This section searches 11 crystals that contain tungsten for one whose density is 8.26 g/cm³, within 0.10 g/cm³. Each candidate is calculated in turn with PBE+D3(BJ) in VASP 6.6.1. Each candidate's mean atomic mass is known beforehand and is shown in the following table.

| candidate | mean atomic mass (u) |
|---|---|
| ReWSe4 (Pm) | 114 |
| VWMo2Se8 (Pm) | 88 |
| W4Te5Se3 (Pm) | 134 |
| ReWSn2S8 (P3m1) | 72 |
| W2SeS3 (Pm) | 90 |
| WMoP2F2 (P-6m2) | 63 |
| W2Te3Se (Pm) | 138 |
| WSeS (P-3m1) | 98 |
| W4TeSe7 (Pm) | 118 |
| W2TeSe3 (Pmn2_1) | 122 |
| W3MoTeS7 (Cm) | 83 |

Among crystals that contain tungsten, a higher mean atomic mass has mostly gone with a higher density in earlier results, and the search uses this as a guide.

Starting with W3MoTeS7, the calculation gives 7.53 g/cm³.

This is too low, so a crystal with a higher mean atomic mass is next: WSeS, whose mean atomic mass is 98 u. It gives 8.77 g/cm³.

According to a straight line through the last two results, a mean atomic mass of about 92 u should meet the target. The closest of the remaining crystals is W2SeS3, with 90 u, which gives 8.30 g/cm³.

W2SeS3 meets the target with 8.30 g/cm³, after three runs.